# Finding the biaxial strain in the (010) plane that gives FeNiPdPt (Pmmm) a wanted in-plane stress

At which biaxial strain in the (010) plane does the in-plane stress of FeNiPdPt (Pmmm) reach -3.57 GPa, within 0.50 GPa? We answer this with PBEsol calculations in VASP. Only the settings -1.5, -0.75, +0.75 and +1.5 % are available for runs.

The first run, at -0.75 %, gives -2.24 GPa. The current value is too high. Since more stretching needs more tensile stress, we choose -1.5 %, and the result is -4.69 GPa. The target of -3.57 GPa lies between the results for -1.5 % and -0.75 %, yet both miss the tolerance. We therefore report -1.5 %, the closer one, with -4.69 GPa. Drawing a line between the two results, we would reach the target near -1.16 %.